# Minimum direct gap among crystals that contain germanium

Among 11 crystals that contain germanium, which has a minimum direct gap of 4.8 eV, within 0.2 eV? We calculate the minimum direct gap for one candidate after another with r2SCAN in VASP 6.6.1. Before the calculations, each structure was relaxed using PBE. For all candidates, the mean atomic mass is available beforehand:

| candidate | structure | mean atomic mass (u) |
|---|---|---|
| HfTiGe2O6 | Pmm2 | 47 |
| SiGeO4 | Ima2 | 27 |
| LiGeBO4 | I-4 | 22 |
| MoGePbO6 | P312 | 52 |
| SiGe2 | I-4m2 | 58 |
| SiGeO4 | P-3m1 | 27 |
| Si4Ge | Cm | 37 |
| HfSi4Ge6Sn | C222 | 70 |
| GeSnTeSe | P1 | 99 |
| SrCa2MgGe2 | Pmn2_1 | 56 |
| Si2GeCO8 | P3 | 22 |

Earlier results for crystals that contain germanium show that those with a higher mean atomic mass mostly have a smaller minimum direct gap. This guides the choice of the next candidate. The first run concerns LiGeBO4 and gives 5.5 eV. The value exceeds the target, so the choice moves to a higher mean atomic mass. SiGeO4 (Ima2) (27 u) gives 4.7 eV. Since this agrees with the target 4.8 eV, the crystal sought has been found.